# Locating a given effective hole mass among crystals of three elements

Among 10 crystals of three elements, a crystal with an effective hole mass of 0.339 mₑ, to within 0.070 mₑ, was sought. Candidates were calculated one after another with PBE, using GPAW 26.7.0. Before these calculations, the structures were relaxed with LDA. The table below gives the minimum direct gap of every candidate, as known from previous calculations.

| candidate | structure | minimum direct gap (eV) |
|---|---|---|
| Si5SnC6 | P3m1 | 2.45 |
| Tl2TeCl6 | Fm-3m | 2.44 |
| MgGeO3 | R-3 | 4.42 |
| Al4AsP3 | Amm2 | 1.42 |
| RbLaO2 | R-3m | 3.37 |
| CsPb2I5 | I4/mcm | 1.98 |
| CsPb2Br5 | I4/mcm | 3.21 |
| B6Sb5P | P3m1 | 0.69 |
| InBN2 | P3m1 | 0.87 |
| AlInS3 | P6_3/mmc | 1.31 |

Earlier results for crystals of three elements showed that those with a larger minimum direct gap mostly had a larger effective hole mass, and this guided the choice of candidates.

The first calculation, for B6Sb5P, yielded 0.225 mₑ.

The value lay below the target, so the search moved to a larger minimum direct gap. For InBN2, with 0.87 eV, the calculation gave 0.404 mₑ.

With this result the search was complete, as the crystal met the target.